Search over biaxial strain in the (001) plane for the target band gap of SiCO4 (P2)

This memo records a search for the biaxial strain in the (001) plane at which SiCO4 (P2) has a band gap of 5.95 eV, within 0.04 eV, using PBEsol in VASP. Calculations can be carried out for 0, +1.5, +3 and +4.5 % only, and at no other setting.

A first calculation at 0 % returns 6.39 eV. The extreme setting used first gave a value above the target, so the search continues on one side only, with +1.5 %. The result is 6.27 eV. Drawing a straight line through the last two points puts the target near +5.5 %. The run at +4.5 %, the closest available setting, gives 5.87 eV. Results at +1.5 % and +4.5 % bracket the target. The next run is at +3 %, which lies between them, and gives 6.08 eV. The results for the adjacent settings +3 % and +4.5 % enclose 5.95 eV, yet each lies outside the tolerance. The closest result belongs to +4.5 % and amounts to 5.87 eV. Joining the two results by a straight line gives an estimate of about +3.9 % for the target.